# Finding the biaxial strain in the (010) plane that gives NiPt3Si4 (Pm) a chosen density

We want to find the biaxial strain in the (010) plane at which the density of NiPt3Si4 (Pm) reaches 10.85 g/cm³, within 0.02 g/cm³. To answer this, we run PET-OMat-S calculations in UPET. Keep in mind that runs are possible at -2, -1, 0, +1 and +2 % and at no other settings.

We begin at 0 %, which gives 10.80 g/cm³. We know that stretching a crystal usually lowers its density. With the current value too low, this points to −2 % as the next setting, and the run there gives 10.97 g/cm³. By a linear estimate through the last two runs, the target lies near −0.6 %. The run at −1 %, the nearest available setting, gives 10.88 g/cm³. The search ends without a matching setting. The settings −1 % and 0 % are neighbours, and the target of 10.85 g/cm³ lies between their results, but neither result falls within the tolerance. The closer of the two is −1 %, with 10.88 g/cm³. A straight line between the two results would reach the target at about −0.6 %.